## Finding the biaxial strain in the (001) plane that gives MgCu2 (cubic Laves) a desired strain normal to the plane

For MgCu2 (cubic Laves), the biaxial strain in the (001) plane is sought at which its strain normal to the plane comes to -1.953 %, within 0.200 %, by means of r2SCAN calculations performed with the unnamed plane-wave code. Calculations are available only at -2, -1, +1 and +2 %, so the answer can be given only in terms of these settings.

Starting at -1 %, the first run returns 1.091 %. The present value is too high. Given that a crystal that is stretched in a plane usually gets thinner across it, the appropriate step is towards +1 %, and the run at that setting returned -1.055 %. Drawing a straight line through the two most recent runs places the target at roughly +1.8 %, so the next run is made at the nearest available setting, +2 %, and gives -2.036 %. The result is thus within the tolerance, which concludes the search after three runs.